The band gap of Zn4Si2GeSnN8 (P1) is to be brought to 2.16 eV, within 0.01 eV, by adjusting the biaxial strain in the (001) plane. Each run is a PBE calculation in VASP. Calculations are available at the following settings only: -3, -2, -1 and 0 %.

The initial run is made at 0 % and gives 1.90 eV. The search began at the end of the range. That first value was too low. So the remaining settings all lie on one side. Next comes -2 %, which gives 2.09 eV. A linear estimate from the last two results places the target near -2.7 %. The closest setting that can be used is -3 %, which yields 2.16 eV. This falls within the tolerance of the target, so the search ends.

The complete sequence of runs is tabulated below.

```
strain (%)  band gap (eV)
0                    1.90
-2                   2.09
-3                   2.16
```